We search 9 films that contain mercury for one with a work function of 3.6 eV to within 0.1 eV, computing each candidate in turn with PBE in VASP 6.6.1.

Below, each candidate is given with its mean nearest-neighbour distance from prior calculations.

| candidate | crystal structure | film | mean nearest-neighbour distance (Å) |
|---|---|---|---|
| Zr4CuHg(101) | P4/mmm | 9.3 Å | 2.93 |
| HgSb4(001) | P2_1/c | 14.3 Å | 2.85 |
| ZnNi4HgSi2(110) | – | 8 Å, Zn at the surface | 2.41 |
| NaHg2(10-10) | – | 14 Å, Hg at the surface | 3.15 |
| ZnHg(001) | – | 8 Å, Zn at the surface | 2.73 |
| ZnHgO2(110) | Cmmm | 12.2 Å | 2.03 |
| MgHg2(110) | I4/mmm | 11.1 Å | 2.98 |
| KHg2(110) | Imma | 4.5 Å | 3.33 |
| Hg2As3I(001) | C2/c | 12.5 Å | 2.60 |

Guided by earlier results for films that contain mercury, in which the work function is mostly smaller where the mean nearest-neighbour distance is larger, the search proceeds accordingly.

The first candidate is HgSb4(001), with a work function of 4.5 eV. Too high: the next candidate needs a larger mean nearest-neighbour distance. KHg2(110), at 3.33 Å, yields 2.8 eV. The last two results, joined by a straight line, point to a mean nearest-neighbour distance of roughly 3.10 Å. NaHg2(10-10), with 3.15 Å, is nearest among those left and returns 3.8 eV. No remaining candidate has a mean nearest-neighbour distance in the expected range of 3.15 Å to 3.33 Å, a range that follows from the results and the search rule together. The search therefore stops after three runs. The closest result is 3.8 eV, for NaHg2(10-10).